### Finding the pressure that gives AlRh (CsCl type) a chosen Fermi velocity

At which pressure does the Fermi velocity of AlRh (CsCl type) reach 5.86 ×10⁵ m/s, to within 0.01 ×10⁵ m/s? Calculations with PBEsol in Quantum ESPRESSO answer this. The available settings are 0, 2.5, 5 and 7.5 GPa, and no others.

The search begins at 0 GPa, which gives 5.67 ×10⁵ m/s.

5 GPa comes next and gives 5.86 ×10⁵ m/s. The opening run, made at the end of the range, came out too low, which left only one direction to search.

That meets the target of 5.86 ×10⁵ m/s within the tolerance, so no further runs are needed.